We want to find the strain along [1-100] under uniaxial stress at which Hf4Te3Se3S2 (P3m1) attains a density of 7.623 g/cm³, to within 0.009 g/cm³. This is done with a series of calculations using PBE+D3(BJ) in VASP 6.6.1. A run is possible at each of -2, -1, 0, +1 and +2 %, and these are the only settings we can use.

At 0 %, the initial run gives a value of 7.663 g/cm³. The result up to this point is too high. It is known that stretching a crystal usually lowers its density, so the setting has to be shifted accordingly, and with +1 % the calculation gives 7.618 g/cm³. This lies within the tolerance of the target, so the search ends here.